Calculations with PBEsol in VASP were used to determine the biaxial strain in the (100) plane at which Al4Ga2Sb3As3 (Cm) attains an in-plane stress of -0.7 GPa, within 0.1 GPa. Only the settings -1.5, -0.75, +0.75 and +1.5 % are accessible in the present set of runs.

Starting from +0.75 %, we obtain 0.7 GPa. At this stage the result was too high. It is known that more stretching needs more tensile stress, so -0.75 % was chosen next, giving -0.7 GPa. No further settings were tried, as this value falls within the tolerance. The search thus required two runs.